A density of states near the Fermi level of 0.7 states/eV per atom, with a tolerance of 0.1 states/eV per atom, is to be found among 11 films that contain niobium. Each candidate is calculated separately with PBE in VASP.

From earlier calculations, mean nearest-neighbour distance is available for every candidate and is given in the table below.

```
candidate         crystal structure                     film  mean nearest-neighbour distance (Å)
TaNbC(11-20)                   P3m1                    6.3 Å                                 2.12
ZrNbZn2(010)                   Amm2                    6.3 Å                                 2.63
Nb3W(110)                     Fm-3m                    9.2 Å                                 2.74
NbSiAs(100)                  P4/nmm                    5.3 Å                                 2.59
NbMoAs2(010)                 P2_1/m                    3.5 Å                                 2.54
HfNbC2(11-20)                  R-3m                    8.0 Å                                 2.17
Nb3W3Se2O10(010)                  –  11 Å, Se at the surface                                 2.06
Ti4NbN5(001)                   Immm                    7.6 Å                                 2.02
TiNbO4(100)                    Cmmm                    6.7 Å                                 1.91
NbNi2Ge(100)                   Pmmn                    4.0 Å                                 2.44
Nb3W3S2O10(010)                   –   11 Å, S at the surface                                 2.03
```

Earlier results for films that contain niobium indicate that those with a larger mean nearest-neighbour distance mostly have a higher density of states near the Fermi level, and the choice was guided by this.

1. NbSiAs(100) was calculated first and gives 0.9 states/eV per atom.
2. As the result is above the target, NbMoAs2(010) was chosen next for its smaller mean nearest-neighbour distance (2.54 Å). This gives 1.3 states/eV per atom.
3. The rule of thumb fails for NbMoAs2(010), whose result is further from the target. This shows that mean nearest-neighbour distance is not the whole story, and the search continues. As the result is above the target, Ti4NbN5(001) was chosen next for its smaller mean nearest-neighbour distance (2.02 Å). This gives 0.6 states/eV per atom.

This crystal is thus the one that was sought, found after three runs.